Setting the lattice parameter a of Al3NiPt (P3m1) with the pressure: a worked example

The target is a lattice parameter a of 3.995 Å for Al3NiPt (P3m1). A deviation of up to 0.006 Å is acceptable. We change the pressure and calculate with TPSS in VASP. Only the following settings can be chosen for a run: 0, 4, 8, 12 and 16 GPa.

Our starting point is 4 GPa. There the calculation gives 4.083 Å. The current value is too high. Here the physics helps, since pressure usually shortens the lattice parameters. The next setting is therefore 12 GPa. It gives 4.019 Å.

A linear estimate from the last two runs points to about 15.0 GPa. We cannot use that exact value. The closest setting is 16 GPa, and it gives 3.992 Å. This is within the tolerance. So the search stops here.